Out of 10 crystals that contain iron, the goal is one with a density of states near the Fermi level of 1.2 states/eV per atom, within 0.1 states/eV per atom. Candidates are calculated one after another with LDA in Quantum ESPRESSO 7.5. Before these calculations, the structures had been relaxed with a different method, r2SCAN. The mean atomic mass is already known for every candidate, as listed below.

| candidate | structure | mean atomic mass (u) |
|---|---|---|
| Zr2Fe | I4/mcm | 79.43 |
| LaFe2Ge2 | I4/mmm | 79.17 |
| BaSc2FeO6 | R-3 | 37.91 |
| FeO | rock salt | 35.92 |
| Sr2HfFeO6 | Fm-3m | 50.56 |
| Fe3CoB4 | Pm | 33.71 |
| LaFe5 | P6/mmm | 69.69 |
| Fe2Se3 | R-3c | 69.72 |
| FeTe | NiAs type | 91.72 |
| Fe2S3 | R-3c | 41.57 |

Earlier results for crystals that contain iron show that those with a higher mean atomic mass mostly have a higher density of states near the Fermi level. That is a useful guide when choosing the next candidate.

The first candidate is Fe2Se3, and its density of states near the Fermi level comes out at 0.7 states/eV per atom. Too low. A higher mean atomic mass should help, so FeTe is next, with a mean atomic mass of 91.72 u, and it gives 1.2 states/eV per atom. So this crystal is the one, found after two runs.